**Search over pressure for a set volume per atom in YIr2Si2 (I4/mmm)**

Calculations with LDA, run in VASP, are used to find the pressure at which YIr2Si2 (I4/mmm) has a volume per atom of 15.437 Å³ to within 0.040 Å³. The choice of setting is confined to 0, 3, 6 and 9 GPa.

The search starts at 0 GPa, which gives 15.975 Å³. Because pressure lowers the volume per atom, a value that is too high points towards 3 GPa. That setting yields 15.743 Å³.

The straight line through the two most recent runs meets the target at about 7.0 GPa. At 6 GPa, the nearest setting, the result is 15.529 Å³. The last step helped but did not reach the target. The next run, at 9 GPa, gives 15.330 Å³. Between 6 GPa and 9 GPa the result crosses 15.437 Å³, but no available setting gets close enough. The nearer of the two is 6 GPa (15.529 Å³). A straight-line estimate places the target at about 7.4 GPa.